A target band gap among films that contain indium

To find a crystal with a band gap of 0.429 eV, within 0.050 eV, among 14 films that contain indium, we calculate the band gap of the candidates one by one, with PBE in the unnamed code. Before choosing, we list the mean nearest-neighbour distance of each candidate, which earlier calculations have already provided.

```
candidate	crystal structure	film	mean nearest-neighbour distance (Å)
In4CuAg(100)	I422	6.9 Å	2.7938
In2TeSe(110)	P4/mmm	12.2 Å	2.9215
In3Ag2Au3Pd4(010)	Imm2	18.9 Å	2.8490
MgIn3(100)	I4/mmm	4.6 Å	3.2004
AlGaIn2N4(11-20)	P3m1	6.7 Å	1.9377
GaInBAs3(11-20)	P3m1	7.9 Å	2.2916
InP(110)	zinc blende	8.4 Å	2.5542
In2SbAs(100)	P-4m2	11.4 Å	2.7437
GaIn5As6(010)	Cm	6.5 Å	2.6068
GaInN2(010)	R-3m	4.8 Å	2.1563
In2SbP(110)	–	8 Å, Sb at the surface	2.6049
GaInSe3(11-20)	R3c	6.8 Å	2.4771
ScAlIn2N4(11-20)	–	7 Å, Al at the surface	1.9584
Al2InAs3(010)	Imm2	12.4 Å	2.4950
```

In earlier results for films that contain indium, the mean nearest-neighbour distance and the band gap mostly move in opposite directions: a larger mean nearest-neighbour distance tends to come with a smaller band gap. This informs which candidate we take.

We start with GaInBAs3(11-20), which gives 0.673 eV. Since the value is too high, we pick a candidate with a larger mean nearest-neighbour distance. That is GaInSe3(11-20), at 2.4771 Å, which yields 0.735 eV. With GaInSe3(11-20), the value went the wrong way despite the rule of thumb. Evidently the mean nearest-neighbour distance is not the only factor, and the search goes on. We are above the target, so we move to a larger mean nearest-neighbour distance and take In4CuAg(100) (2.7938 Å). The result is 0.000 eV. A straight line through the last two results puts the target at a mean nearest-neighbour distance of about 2.6090 Å. Of the remaining candidates, GaIn5As6(010) comes nearest (2.6068 Å), and it gives 0.602 eV. That is too high, so we turn to a crystal with a larger mean nearest-neighbour distance: In2SbAs(100), whose mean nearest-neighbour distance is 2.7437 Å. It gives 0.401 eV. This is the crystal we were looking for, and the search ends here.